Selection of a crystal from crystals of space group R-3 by its electronic permittivity

Which of 12 crystals of space group R-3 reaches an electronic permittivity of 5.30? A deviation of up to 0.07 is accepted. The candidates are calculated one after the other, using r2SCAN in the unnamed plane-wave code. For each candidate, the band gap was calculated earlier. The table below collects these values.

| candidate | band gap (eV) |
|---|---|
| CaGeO3 | 4.71 |
| Na2TaNbO6 | 2.82 |
| NaNbO3 | 4.57 |
| Ba2LaTaO6 | 4.22 |
| SrTiO3 | 4.13 |
| CdTiO3 | 3.52 |
| La2MgTiO6 | 3.70 |
| MgSnO3 | 3.54 |
| WTeO6 | 2.42 |
| MgTiO3 | 4.06 |
| NaTaO3 | 5.24 |
| MgGeO3 | 4.86 |

Guide for the search: earlier results for crystals of space group R-3. In these, the electronic permittivity is mostly lower where the band gap is larger. The first candidate is MgSnO3. Its electronic permittivity comes out as 3.57. The value lies below the target. So the next candidate should have a smaller band gap. Na2TaNbO6 is chosen, at 2.82 eV. Its result is 5.12. The target should lie near a band gap of 2.74 eV, by a straight line through the last two results. WTeO6 has 2.42 eV, the nearest value left. The calculation gives 5.32. This crystal is the one sought. The search ends after three runs.